Among 13 crystals that contain titanium, one with a volume per atom of 16.47 Å³ to within 0.60 Å³ is sought. Each candidate in turn is calculated with rVV10 in the unnamed code. The search can draw on the mean atomic mass of each candidate, already known and given in the table below.

| candidate | structure | mean atomic mass (u) |
|---|---|---|
| Ti3Te5Se | R3 | 95.6 |
| HfTiGe2Te8 | Cm | 116.0 |
| ZrTiSe5S | Pm | 70.8 |
| Ba2TiRuO6 | P4/mmm | 52.0 |
| HfTiTe2Se2 | P3m1 | 106.6 |
| TiIrSe4 | P2/m | 92.7 |
| Zr3TiSe3S5 | P3m1 | 59.9 |
| TiClO | Pmmn | 33.1 |
| TiInP2 | P4/mmm | 56.2 |
| TiCrBr2O2 | Pmm2 | 48.6 |
| TiS2 | R-3m | 37.3 |
| TiW3O8 | P2/m | 60.6 |
| TiTaMo2Se8 | Pmm2 | 87.7 |

For crystals that contain titanium, previous results indicate that the volume per atom is mostly larger where the mean atomic mass is higher. The search uses this to select candidates. Zr3TiSe3S5 is taken first, with a result of 23.34 Å³. This is too high, so a crystal with a lower mean atomic mass comes next: TiClO, with a mean atomic mass of 33.1 u. It gives 16.41 Å³. With this result the search is complete after two runs, and this crystal is the one sought.